# Which strain along [110] under uniaxial stress puts the volume per atom of W7Mo (P-4m2) where we want it

To find the strain along [110] under uniaxial stress that brings the volume per atom of W7Mo (P-4m2) to 16.160 Å³ (within 0.010 Å³), I ran a series of r2SCAN calculations with VASP. The settings available are -2, -1, 0, +1 and +2 %. No other values can be run.

A first calculation at -1 % comes out at 16.113 Å³. The value so far is too low. Since stretching a crystal usually gives it more volume, the next setting to try is +1 %, and that gives 16.223 Å³.

The linear estimate through the last two runs is about -0.1 %. Running the nearest setting, 0 %, gives 16.167 Å³. That meets the target within the tolerance, and the search ends here.